### On the strain along [100] under uniaxial stress required for a given uniaxial stress in TaW (Amm2)

Using LAMMPS and EAM, a series of runs was performed on TaW (Amm2) to locate the strain along [100] under uniaxial stress at which its uniaxial stress equals −2.9 GPa within 0.5 GPa. Results can be obtained at -2.4, -1.2, +1.2 and +2.4 %, but not at intermediate or further settings.

Starting at +2.4 %, the calculation returns 5.2 GPa. The result up to this point is too high. Given that more stretching needs more tensile stress, the setting −1.2 % is taken next, and it gives −2.8 GPa. This value meets the target within the tolerance, and the search is therefore complete.